The task was to identify which of 10 films with (001) faces has a surface energy of 0.379 J/m² within 0.080 J/m². The surface energy was computed successively for individual candidates with PBE in GPAW 26.7.0.

The mean nearest-neighbour distance of each candidate, known from earlier calculations, is listed in the following table.

| candidate | crystal structure | film | mean nearest-neighbour distance (Å) |
|---|---|---|---|
| MnS2(001) | Pa-3 | 8.3 Å | 2.2520 |
| In(001) | bcc | 11.5 Å | 3.2580 |
| ZrN(001) | rock salt | 9.2 Å | 2.2146 |
| WB(001) | Cmcm | 9.3 Å | 2.0655 |
| Ge(001) | Pm-3m | 10.8 Å | 2.6140 |
| KF(001) | rock salt | 13.5 Å | 2.6884 |
| Al2Ga(001) | Immm | 8.7 Å | 2.7882 |
| NbV2Si6(001) | C222 | 6.4 Å | 2.5213 |
| SnO2(001) | rutile | 6.5 Å | 2.0007 |
| ZnBi(001) | Pbca | 8.5 Å | 2.6702 |

Earlier results establish a tendency within films with (001) faces: those with a larger mean nearest-neighbour distance mostly have a lower surface energy. The candidates were chosen with this in mind.

1. The search started with KF(001), whose surface energy comes out as 0.178 J/m².
2. The value lies below the target. The next candidate, Ge(001), has a smaller mean nearest-neighbour distance of 2.6140 Å and gives 0.364 J/m².

As this value matches the target within the tolerance, the search ends with this crystal, after two runs in total.